At which pressure does the lattice parameter a of CsOs2O6 (Fd-3m) reach 10.0076 Å, within 0.0100 Å? This is answered by calculations with r2SCAN in VASP 6.6.1. For this question, the available settings are 0, 3, 6, 9 and 12 GPa only.

A first calculation at 0 GPa gives 10.1903 Å. So far the value is too high. It is known that pressure usually shortens the lattice parameters. The search therefore moves to 6 GPa, with the result 10.0616 Å. A linear estimate gives about 8.5 GPa. The next run uses the nearest available setting, 9 GPa, and yields 10.0038 Å. This is within the tolerance, so the search ends.